## Which of the films with (111) faces has the wanted surface energy

The question is which of 14 films with (111) faces has a surface energy of 0.5 J/m², within 0.1 J/m². I calculate the surface energy with PBE in GPAW, one candidate at a time. The mean nearest-neighbour distance of each candidate is known from earlier calculations and appears in the table below.

```
candidate,crystal structure,film,mean nearest-neighbour distance (Å)
Rb2TeCl6(111),Fm-3m,12.2 Å,2.7868
Fe3Si(111),Cu3Au type,6.2 Å,2.5048
Cu3Pt(111),Cu3Au type,8.6 Å,2.6091
SrF2(111),fluorite,10.1 Å,2.5218
ZnPt3(111),Cu3Au type,9.1 Å,2.7365
Rb2Se(111),antifluorite,9.2 Å,3.5079
CoSi2(111),fluorite,9.3 Å,2.3117
ScPt3(111),Cu3Au type,4.6 Å,2.7646
MnNi3(111),Cu3Au type,4.1 Å,2.4564
Cu2O(111),Pn-3m,7.5 Å,1.8686
NiCu2(111),fluorite,19.0 Å,2.3613
In(111),fcc,8.3 Å,3.3396
PtSn2(111),fluorite,11.3 Å,2.7853
Ti2Ni(111),antifluorite,10.1 Å,2.5158
```

Among films with (111) faces, a larger mean nearest-neighbour distance mostly goes with a lower surface energy, according to earlier results. That guides which candidate I try.

The first candidate is MnNi3(111), with a surface energy of 2.0 J/m².

Too high, so I move to a larger mean nearest-neighbour distance. In(111) has 3.3396 Å and comes out at 0.3 J/m².

Since the result lies below the target, I pick Rb2TeCl6(111), whose mean nearest-neighbour distance is smaller at 2.7868 Å. It gives 0.0 J/m².

Rb2TeCl6(111) goes the wrong way, contrary to the rule of thumb. The mean nearest-neighbour distance alone does not decide the result. Since the result lies below the target, I pick Fe3Si(111), whose mean nearest-neighbour distance is smaller at 2.5048 Å. It gives 1.8 J/m².

A linear estimate places the target at a mean nearest-neighbour distance near 2.7085 Å. Among the remaining crystals, ZnPt3(111) with 2.7365 Å is closest. It gives 1.4 J/m².

That is too high, so I take a crystal with a larger mean nearest-neighbour distance next: PtSn2(111), whose mean nearest-neighbour distance is 2.7853 Å. It gives 0.5 J/m².

This lies within the tolerance, so the search ends with this crystal after six runs.